Finding the share of Ru replaced by Ir that gives Ru (hcp) a desired lattice parameter c

We ask at which share of Ru replaced by Ir the lattice parameter c of Ru (hcp) reaches 4.457 Å, within 0.008 Å, and answer this with SevenNet-0 calculations in SevenNet. Runs are available at 0, 25, 50, 75 and 100 % and at no other settings.

A first run at 0 % returns 4.293 Å. Because the first run was already at a limit of the range and came out too low, the remaining choices all fall on one side. 50 % was next in line and produced 4.391 Å. A straight line through the last two runs reaches the target at about 84 %. The nearest available setting is 75 %, which gives 4.418 Å. The last step went the right way but not far enough, so we continued to 100 %. This gives 4.456 Å. That result lies within the tolerance, and no further runs were needed. The search took four runs in total.